Finding the biaxial strain in the (0001) plane at which HfSeS (P3m1) reaches a set maximum zone-centre phonon frequency without LO shift

For HfSeS (P3m1), find the biaxial strain in the (0001) plane at which the maximum zone-centre phonon frequency without LO shift comes to 303 cm⁻¹ within 1 cm⁻¹. Each run is a calculation with rev-vdW-DF2 in CP2K 2026.2. At settings other than -3.6, -2.4, -1.2 and 0 %, no runs are possible.

Starting at 0 %, the result is 295 cm⁻¹. Result of the first run: too low, at an extreme setting. That leaves the settings on one side only. Next: -2.4 %, which gives 310 cm⁻¹. The straight line through the last two points meets the target near -1.3 %. Next, then, is -1.2 %, with 303 cm⁻¹. The search therefore ends here, after three runs, with a result close enough to 303 cm⁻¹.